Tuning the mean nearest-neighbour distance of MgSe (zinc blende) by biaxial strain in the (001) plane

This entry seeks the biaxial strain in the (001) plane at which MgSe (zinc blende) has a mean nearest-neighbour distance of 2.6136 Å. A deviation of 0.0020 Å is accepted. The runs use PET-OMat-S in UPET. The permitted settings are -3, -1.5, 0, +1.5 and +3 %. Runs at other settings are not possible.

At 0 % the result is 2.5976 Å. It is known that stretching a crystal usually moves its atoms apart. The value reached so far is too low. The next run therefore uses +3 %. Its result is 2.6147 Å. This value counts as a match for the target of 2.6136 Å. The search ends here. The exact target of 2.6136 Å corresponds to roughly +2.81 %. This follows from interpolation between the runs.